This section describes a search for the share of N replaced by P that brings the lattice parameter a of GaN (zinc blende) to 5.30 Å, with a tolerance of 0.05 Å. All runs use PET-OMAD-S in UPET. Runs are possible at the following settings only: 0, 25, 50, 75 and 100 %.

The first run is made at 0 % and gives 4.50 Å.

With the first run made at a limit of the range and its value too low, settings on only one side are left for consideration. 25 % is selected next. The result is 4.74 Å.

A straight line through the last two runs reaches the target at about 83 %. The nearest available setting, 75 %, is used next and gives 5.20 Å.

Since the last change brought the value closer but not yet to the target, a run at 100 %, beyond the previous setting, is carried out and yields 5.44 Å.

The target of 5.30 Å is bracketed by the results for 75 % and 100 %, two adjacent settings, and no further setting can be tried. Since neither result is within the tolerance, the search is ended without a match. The closest result, 5.20 Å, belongs to 75 %. Interpolating linearly gives about 85 % for the target.